Finding a crystal with a chosen volume per atom among crystals of space group I-4

Which of these 10 crystals of space group I-4 has a volume per atom of 11.8 Å³, to within 0.5 Å³? To find out, we calculate the volume per atom for one candidate at a time, using PBEsol in VASP. The table below lists the mean atomic mass of each candidate, which is already known:

<table>
<tr><th>candidate</th><th>mean atomic mass (u)</th></tr>
<tr><td>ScTaVAlO8</td><td>35.99</td></tr>
<tr><td>YV2BiO8</td><td>43.98</td></tr>
<tr><td>Ga4InAsP4</td><td>59.25</td></tr>
<tr><td>AgSiBO4</td><td>30.11</td></tr>
<tr><td>Cr2AgBiO8</td><td>45.74</td></tr>
<tr><td>YNbSi2O8</td><td>30.50</td></tr>
<tr><td>MgHgGePbAs4</td><td>100.55</td></tr>
<tr><td>ZnAlCdAgS4</td><td>55.11</td></tr>
<tr><td>ScAlCuAgS4</td><td>46.45</td></tr>
<tr><td>AlIn2AsN4</td><td>48.45</td></tr>
</table>

Among crystals of space group I-4, a higher mean atomic mass mostly goes together with a larger volume per atom, as earlier results show. This gives us a useful hint for choosing the next candidate.

We start with YNbSi2O8, whose volume per atom comes out as 9.9 Å³.

Too low. So the next pick has a higher mean atomic mass. ScTaVAlO8, with 35.99 u, gives 10.0 Å³.

Too low, so next comes YV2BiO8 with a higher mean atomic mass of 43.98 u, giving 12.1 Å³.

That is within the tolerance, which means we have found the crystal we wanted.